# ZnS (wurtzite): volume per atom controlled by biaxial strain in the (0001) plane

Which biaxial strain in the (0001) plane gives ZnS (wurtzite) a volume per atom of 19.786 Å³, to within 0.060 Å³? PBE runs in VASP settle this. The accessible settings are limited to -2, -1, 0, +1 and +2 %.

The search starts at 0 %, which gives 20.203 Å³.

−2 % is chosen next, because the value is too high and stretching a crystal usually gives it more volume. It gives 19.631 Å³.

The last two runs give a linear estimate of about −1.5 %. At −1 %, the nearest available setting, the result is 19.916 Å³.

Neither −2 % nor −1 %, which are neighbours, gives a result within the tolerance of the target, although 19.786 Å³ lies between their results. The best is −1 % at 19.916 Å³. Interpolating linearly gives about −1.5 % for the target.